A target effective hole mass among crystals of space group Pm

I searched 9 crystals of space group Pm for an effective hole mass of 0.67 mₑ, allowing 0.05 mₑ either way, calculating one candidate at a time with PBE in VASP. Here are the candidates with their band gap, as found in earlier calculations:

\begin{tabular}{lr}
\hline
candidate & band gap (eV) \\
\hline
KCuTe2H2 & 0.9 \\
Nb2VSbO10 & 0.8 \\
Cd3HgSeS3 & 0.4 \\
Sc2Sb2Te3Se3 & 0.4 \\
Ti3Si3N8 & 1.8 \\
Sb2As2Te5Se & 0.3 \\
Sc2AlGaIn2N6 & 1.6 \\
BaTiSnPbO6 & 2.0 \\
Y2Sc3InN6 & 1.1 \\
\hline
\end{tabular}

In my earlier results for crystals of space group Pm, those with a larger band gap mostly also have a larger effective hole mass. I used this to guide the choice, but only within crystals of space group Pm.

First I calculated KCuTe2H2 and got 0.48 mₑ.

That is too low, so I moved to a crystal with a larger band gap: Y2Sc3InN6, at 1.1 eV. It gave 0.40 mₑ.

Against the rule of thumb, Y2Sc3InN6 took the value further from the target. The band gap evidently does not decide everything, but I continued the search. Since the result was too low, the next candidate needed a larger band gap. I chose Ti3Si3N8, with 1.8 eV, and got 1.27 mₑ.

That is too high, so I moved to a crystal with a smaller band gap: Sc2AlGaIn2N6, at 1.6 eV. It gave 0.67 mₑ.

That matches the target of 0.67 mₑ within the tolerance, which makes this crystal the one sought. The search took four runs.